The task is to find, among 12 crystals that contain silver, one with a volume per atom of 25.6 Å³, give or take 0.4 Å³. Each candidate is calculated in turn with SevenNet-l3i5 in SevenNet 0.13.0.

The following table lists the known mean atomic mass of each candidate:

\begin{tabular}{lrr}
\hline
candidate & structure & mean atomic mass (u) \\
\hline
Ca4AgAuO6 & C2/m & 46.8 \\
Ca2AgGe & P4/mmm & 65.2 \\
In4Ag & I4/mmm & 113.4 \\
AlGa2Ag3S6 & P31m & 56.9 \\
AgAsSe2 & P3m1 & 85.2 \\
In4NiAg & I422 & 104.3 \\
Mg4Ag3Au & Im-3m & 77.2 \\
InAgS2 & Pna2\_1 & 71.7 \\
NaNb2AgO6 & R3 & 41.3 \\
CsK3Ag4F12 & P422 & 45.5 \\
CoAgAs4 & P2\_1/c & 77.7 \\
Ga2CuAgSe4 & I-4 & 78.3 \\
\hline
\end{tabular}

Among crystals that contain silver, a higher mean atomic mass usually goes with a larger volume per atom. The search uses this as a guide.

The first calculation is for CoAgAs4. It yields 18.3 Å³. This is below the target. A candidate with a higher mean atomic mass should help, and In4Ag has one, at 113.4 u. Its result is 25.3 Å³. That makes this crystal the answer. It took two runs to find it.